Using PBE in VASP, we will search for the share of Ge replaced by Sn at which the lattice parameter c of SiGe3S8 (C2) comes to 8.78 Å, allowing a deviation of 0.02 Å. For this question, the allowed settings are 0, 33.3, 66.7 and 100 %. A run at any other setting is not possible.

At 33.3 %, the first run comes out at 8.49 Å. Since the result is too low and a single run cannot show the direction, we try 0 % next, which gives 8.32 Å. From the last two runs, a linear estimate puts the target at roughly 90 %. We take 100 %, the nearest available setting, and obtain 8.77 Å. Since this lies within the tolerance, no further runs are needed.